Using PBEsol in GPAW, I look for the thickness of a film with (11-20) faces at which ZnSiCS (R3m) reaches a surface energy of 0.993 J/m², within 0.006 J/m². Available settings: 4.9, 6.6, 8.2 and 9.9 Å. Calculations at other settings are not possible.

The first run, at 9.9 Å, gives 0.907 J/m².

My first run used the setting at one end of the range, and its result came out too low. That leaves only settings on one side, so I ran 8.2 Å next, which gives 0.992 J/m². It matches the target of 0.993 J/m² within the tolerance. Search complete.